This search looked for the share of Se replaced by S that brought the band gap of ZrSe2 (CdI2 type) to 1.37 eV, within 0.02 eV, using G0W0@HSE06 calculations in VASP. Relaxed structures were taken from prior HSE06+D3 calculations. Only 0, 25, 50, 75 and 100 % were available as settings for the runs.

The first calculation was done at 0 % and gave 1.21 eV. The value from the first run, made at the edge of the available settings, was too low. This left settings on one side only. 25 % came next and gave 1.31 eV. A straight line through the last two runs reached the target at about 40 %. The nearest available setting was 50 %, which gave 1.40 eV. Between the adjacent settings 25 % and 50 %, the result passed through 1.37 eV without either value landing within the tolerance. The recorded best was 50 %, with 1.40 eV. On a straight line between the two results, the target would be reached at about 42 %.